For Nb3AsP2 (Cm), we look for the biaxial strain in the (010) plane at which the volume per atom equals 16.71 Å³ within 0.03 Å³. Each run uses PET-MAD-S 1.6 in UPET 0.3.1. The calculations cover only the settings -1, 0, +1 and +2 %.

At 0 %, the starting point, the calculation yields 16.50 Å³.
So far the value is too low. Given that stretching a crystal usually gives it more volume, the search turns to +1 %, where the calculation yields 16.70 Å³.
The value falls within the tolerance, which concludes the search.